## Finding a wanted band gap among crystals of three elements

We search 14 crystals of three elements for one with a band gap of 1.500 eV, within 0.200 eV. Each candidate is calculated in turn with PBEsol in Quantum ESPRESSO. All calculations start from structures relaxed with PBE.

For guidance, the table below gives the known mean atomic mass of each candidate.

| candidate | mean atomic mass (u) |
|---|---|
| NbBiO4 (Cmmm) | 61 |
| CaZrO3 (Pnma) | 36 |
| CoNiPd (P-6m2) | 75 |
| Ti6GaPb (P-6m2) | 71 |
| YCuO2 (P6_3/mmc) | 46 |
| HfGeO4 (Cmmm) | 53 |
| Ta2NbN3 (P-62c) | 83 |
| VMoN2 (P-6m2) | 44 |
| Li2VTe2 (P-4m2) | 64 |
| CaCdF4 (R-3m) | 38 |
| BaTiO3 (cubic perovskite) | 47 |
| TaNb3C4 (Cmmm) | 63 |
| NaInTe2 (I4/mcm) | 98 |
| PbTiO3 (I4/m) | 61 |

Earlier work on crystals of three elements shows that their band gaps mostly fall as their mean atomic masses grow, so the mean atomic mass of a candidate is a fair guide to its band gap.

We start with Li2VTe2, which gives 0.000 eV.

We need a higher value, so we choose YCuO2 with its lower mean atomic mass of 46 u. It gives 2.611 eV.

A straight line through the last two results puts the target at a mean atomic mass of about 54 u. Of the crystals left, HfGeO4 comes nearest, at 53 u, and gives 1.473 eV.

This crystal is the one we were looking for.